## Screening crystals of space group C2/m that contain oxygen for a target band gap

This search covers 11 crystals of space group C2/m that contain oxygen, and the aim is a band gap of 1.9 eV within 0.2 eV. Candidates are calculated one by one with PBE in GPAW 26.7.0. Listed below is the formation energy of every candidate, as obtained in earlier calculations.

| candidate | formation energy (eV/atom) |
|---|---|
| Ba2RuPbO6 | -1.6065 |
| AlInCu2O4 | -1.5102 |
| Bi4PClO4 | -0.9043 |
| TiZnO3 | -2.3201 |
| TaSbO5 | -2.0121 |
| Ba2SrCdFe2O6 | -1.7884 |
| HgSiO3 | -1.5042 |
| ZrTiZn2O6 | -2.4314 |
| NaCuO2 | -0.9441 |
| Sr2ZrSnO6 | -2.7699 |
| Sr2ZrGeO6 | -2.7744 |

Among crystals of space group C2/m that contain oxygen, a higher formation energy has mostly gone with a smaller band gap in earlier results. The choice of candidates follows this trend.

The search opens with ZrTiZn2O6, which gives 2.3 eV. Too high. Next comes TaSbO5, whose formation energy is higher, at -2.0121 eV/atom, and its result is 1.8 eV. With this result, the crystal sought has been found.